## Finding the pressure that gives Fe2AsBr (P-6m2) a wanted net spin moment per atom

Our aim is to tune the pressure until the net spin moment per atom of Fe2AsBr (P-6m2) equals 0.896 μB within 0.001 μB, with every step computed using PBEsol in GPAW. Runs can be made at 0, 5, 10 and 15 GPa, but not at values in between or beyond these.

The search opens with a run at 0 GPa, and the result is 0.954 μB. The first run already used a setting at one end of the available range, and its value came out too high. Only settings on one side of it are therefore left to try, so the search moves on to 5 GPa, which gives 0.898 μB. That step was in the right direction but too small, and a run further along at 10 GPa yields 0.896 μB. That is within the tolerance around the target of 0.896 μB, which brings the search to an end.